For ZnGeN2 (R3m), we seek the biaxial strain in the (0001) plane that yields a density of 6.14 g/cm³ to within 0.01 g/cm³, by means of PBEsol calculations in Quantum ESPRESSO 7.5. Runs are available exclusively at -1.6, -0.8, 0, +0.8 and +1.6 %, and no intermediate settings were examined.

At 0 %, the first run returns 5.99 g/cm³. The present value is too low. Because stretching a crystal usually lowers its density, the appropriate next setting is -1.6 %, and this yields 6.14 g/cm³. The target is reproduced within the tolerance, and the search terminates at this point.